The aim is to locate the pressure for which the mean nearest-neighbour distance of K2Sr8Si3S5 (Fmm2) comes to 2.8430 Å within 0.0020 Å, using PBE in SIESTA 5.4.2. Keep in mind that the available settings are limited to 0, 0.5, 1 and 1.5 GPa.

The first run, at 0 GPa, gives 2.8826 Å. At this point the result is too high. We know that pressure usually brings the atoms closer together, so the search moves to 0.5 GPa, and that run gives 2.8711 Å.

A linear estimate from the last two results points to roughly 1.72 GPa. Running at 1.5 GPa, the nearest setting to that, gives 2.8438 Å. The result is within the tolerance, which ends the search after three runs.

The table below lists every run from the steps above, in the order they were carried out.

| pressure (GPa) | mean nearest-neighbour distance (Å) |
|---|---|
| 0 | 2.8826 |
| 0.5 | 2.8711 |
| 1.5 | 2.8438 |